### Finding the biaxial strain in the (10-10) plane at which CuAuGe2 (P-3m1) reaches a target Fermi velocity

The task is to bring the Fermi velocity of CuAuGe2 (P-3m1) to 9.913 ×10⁵ m/s, within 0.020 ×10⁵ m/s, by changing the biaxial strain in the (10-10) plane. Each run is a PBE calculation in GPAW 26.7.0. The available settings are -1, 0, +1 and +2 %. Runs at any other setting are not possible.

Our first calculation is at 0 %. It yields 9.954 ×10⁵ m/s. This lies above the target. A second run at +1 % shows the direction. It gives 9.845 ×10⁵ m/s. So none of the available settings works. The results for the neighbours 0 % and +1 % enclose 9.913 ×10⁵ m/s, yet both lie outside the tolerance. The nearer one is 0 %, with 9.954 ×10⁵ m/s. A straight line through both results reaches 9.913 ×10⁵ m/s near +0.4 %.